### AlInP2 (R3m): solving for the biaxial strain in the (0001) plane that yields a given mean nearest-neighbour distance

At what biaxial strain in the (0001) plane does AlInP2 (R3m) reach a mean nearest-neighbour distance of 2.3849 Å, to within 0.0010 Å? To find out, we run PET-MAD-S 1.6 calculations in UPET 0.3.1 at several settings. The settings available for a run are -3.6, -2.4, -1.2 and 0 %, and nothing in between.

To begin, we calculate at -2.4 %. The result is 2.3937 Å.

We know that stretching a crystal usually moves its atoms apart. With the current value too high, the workflow steps to -3.6 % and obtains 2.3847 Å.

The result falls within the tolerance, which completes the search.

An interpolation between the calculated points puts exactly 2.3849 Å at around -3.57 %.